# Which of the crystals that contain silver reaches the wanted band gap

We searched 10 crystals that contain silver for one with a band gap of 0.435 eV, to within 0.050 eV. Candidates were calculated one after the other with revTPSS in VASP. All structures were taken from an earlier relaxation with r2SCAN.

We list below the mean atomic mass of all candidates, which is known beforehand.

```json
[
  {"candidate": "NbCoAgRh", "structure": "Pmmm", "mean atomic mass (u)": 90.65},
  {"candidate": "LiAgCl2", "structure": "R-3m", "mean atomic mass (u)": 46.43},
  {"candidate": "AgPO3", "structure": "R-3", "mean atomic mass (u)": 37.37},
  {"candidate": "BaAg2GeSeS3", "structure": "Cm", "mean atomic mass (u)": 75.11},
  {"candidate": "ZnAg2SnS4", "structure": "I-42m", "mean atomic mass (u)": 66.01},
  {"candidate": "In2Ag9Au", "structure": "Cmmm", "mean atomic mass (u)": 116.45},
  {"candidate": "AgBi3As2Te2", "structure": "P-4m2", "mean atomic mass (u)": 142.48},
  {"candidate": "In4Ag3", "structure": "I4/mmm", "mean atomic mass (u)": 111.84},
  {"candidate": "InAgS2", "structure": "R-3m", "mean atomic mass (u)": 71.70},
  {"candidate": "In5CuAgSn", "structure": "P4mm", "mean atomic mass (u)": 108.03}
]
```

For crystals that contain silver, earlier results indicate that the band gap is mostly smaller where the mean atomic mass is higher. The choice of candidates follows this trend. For the first candidate, AgPO3, the calculation yields a band gap of 1.202 eV. Since the result is too high, we moved to a higher mean atomic mass and calculated ZnAg2SnS4 (66.01 u), obtaining 0.407 eV. This crystal satisfies the target of 0.435 eV, which ends the search.